The aim is to find the share of Ga replaced by Al at which the lattice parameter c of GaInSbAs (R3m) equals 21.201 Å to within 0.001 Å. Calculations were performed with PET-MAD-S 1.6 in UPET. Calculations are available only at 0, 25, 50, 75 and 100 %.

The first run, at 75 %, gives 21.214 Å.

The value is too high. To determine the direction of change, a second run at 50 % was made, which gives 21.207 Å.

Drawing a straight line through the last two points places the target at about 29 %. The run at 25 %, the nearest available setting, gives 21.201 Å.

This meets the target within the tolerance, so the search terminates.

The following table lists all runs in chronological order.

```
share replaced (%),c (Å)
75,21.214
50,21.207
25,21.201
```